The aim here is to find the biaxial strain in the (001) plane for which Ba2TiPbO6 (Amm2) has a minimum direct gap of 1.45 eV, within 0.03 eV, using PBE calculations in CP2K. The calculations start from structures that had been relaxed with r2SCAN. Runs are limited to -1.5, 0, +1.5 and +3 %, and no intermediate settings are available.

At 0 %, the starting point, the result is 1.20 eV. The value falls short of the target. Since one run alone does not indicate the direction, we try +3 % next and obtain 0.80 eV.

A straight line through the last two runs reaches the target at about -1.9 %. The nearest available setting is -1.5 %, which gives 1.44 eV. The deviation from the target is now within the tolerance. In all, three runs were made.